Shear strain between [010] and [001] and the minimum direct gap of BaTiO3 (Amm2)

Calculations with PBEsol in the unnamed code are used to find the shear strain between [010] and [001] at which BaTiO3 (Amm2) attains a minimum direct gap of 2.352 eV, to within 0.007 eV. Runs can be carried out at 0, +1.5, +3 and +4.5 %, and at no other setting.

The first run, at 0 %, gives 2.455 eV. The value from the first run, made at the end of the available range, is too high. The search accordingly moves to the settings that remain on one side, beginning with +3 %, which gives 2.355 eV. The target of 2.352 eV is thereby met within the tolerance, and the search ends after two runs.